The question is which shear strain between [11-20] and [1-100] brings the band gap of GaSe (R3m) to 2.204 eV, within 0.010 eV. Calculations with G0W0@r2SCAN in VASP answer it. All crystal structures come from a prior relaxation with HSE06+D3. Runs are available only at 0, +1.5, +3 and +4.5 %.

The search begins at 0 %, with a result of 2.265 eV. Run one sat at the edge of the available settings and came out too high. With one side left to search, +3 % is next. Result: 2.136 eV. The last two runs, joined by a straight line, put the target near +1.4 %. The run at +1.5 %, the closest setting available, gives 2.203 eV. This is within tolerance. The search ends.